# Screening crystals of space group P2_13 that contain silicon by shear modulus

Task: among 9 crystals of space group P2_13 that contain silicon, find one with a shear modulus of 136 GPa, within 3 GPa. Each candidate is calculated separately with PET-OMat-S in UPET 0.3.1.

For each candidate, the mean nearest-neighbour distance was obtained in earlier calculations. The values are collected here.

```
candidate	mean nearest-neighbour distance (Å)
MnSi	2.290
NiSi	2.360
FeSi	2.266
RhSi	2.499
OsSi	2.372
IrSi	2.467
RuSi	2.383
CoSi	2.306
PdSi	2.586
```

For crystals of space group P2_13 that contain silicon, the mean nearest-neighbour distance and the shear modulus mostly move in opposite directions in earlier results, with a larger mean nearest-neighbour distance going with a lower shear modulus. The choice below follows this. Starting with NiSi, the result is 40 GPa. With the value below the target, FeSi is chosen for its smaller mean nearest-neighbour distance of 2.266 Å. It yields 138 GPa. Since the result lies within the tolerance, the search is over and this crystal is the one sought.